The task is to find, among 8 films that contain indium, one with an electron affinity of 2.732 eV (within 0.030 eV). Candidates are calculated one by one using r2SCAN+rVV10 in the unnamed plane-wave code. The structures come from an earlier relaxation with PBEsol. We have the band gap for all candidates from earlier calculations. They are listed here.

| candidate | crystal structure | film | band gap (eV) |
|---|---|---|---|
| AlGaInSb2P(110) | C222_1 | 17.2 Å | 0.953 |
| In3AsPN(11-20) | P3m1 | 4.0 Å | 1.869 |
| GaIn3AsN3(11-20) | P3m1 | 7.1 Å | 0.145 |
| La2ScInO6(010) | P2_1/c | 8.8 Å | 3.234 |
| AlInCu2O4(10-10) | P-3m1 | 13.3 Å | 0.607 |
| AlInAsP(11-20) | R3m | 16.3 Å | 1.174 |
| AlIn4As2P3(11-20) | R3m | 4.2 Å | 2.023 |
| AlIn2Cu3O6(100) | C2/m | 5.1 Å | 1.296 |

In earlier results for films that contain indium, the electron affinity was mostly smaller where the band gap was larger. This helps decide which candidate to try.

We start with GaIn3AsN3(11-20) and get 4.575 eV.

Since the result is too high, we turn to AlIn4As2P3(11-20), which has a larger band gap (2.023 eV). It gives 3.588 eV.

The result is too high. We move to La2ScInO6(010), whose band gap is larger at 3.234 eV, and get 2.713 eV.

This is the one. No further candidates are needed.